Among 13 crystals of four elements, you look for a formation energy of -0.580 eV/atom, with a tolerance of 0.100 eV/atom. The calculations run one by one in SevenNet with SevenNet-l3i5.

The table below lists the mean nearest-neighbour distance of each candidate, taken from earlier calculations.

| candidate | structure | mean nearest-neighbour distance (Å) |
|---|---|---|
| Zr2NbAlO8 | I-4 | 1.9146 |
| TiCrAsC | R3m | 2.1647 |
| YAl2GaN4 | P2/m | 2.0912 |
| BaZrPb2O7 | Imma | 2.2186 |
| TaNbPC | P-6m2 | 2.3159 |
| Zr2HfTi3H6 | Pm | 1.9125 |
| Co2Ni2GeSn | P3m1 | 2.4302 |
| AgBiTeO | P4/nmm | 2.6586 |
| HfTaCN | P3m1 | 2.2525 |
| ZrTiPb2O6 | P4/mmm | 2.1674 |
| Ni2CuAgSn4 | P2/m | 2.6000 |
| Ti2TaNbO8 | Pm | 1.9726 |
| CdHg4Te4Se | I-4 | 2.8087 |

Past results for crystals of four elements guide the search. In these crystals a larger mean nearest-neighbour distance mostly means a higher formation energy.

The first candidate is CdHg4Te4Se, and its formation energy comes out as -0.235 eV/atom.

To bring the value down, you take AgBiTeO, with a smaller mean nearest-neighbour distance (2.6586 Å), and obtain -0.593 eV/atom.

That matches the target of -0.580 eV/atom, and the search ends after two runs.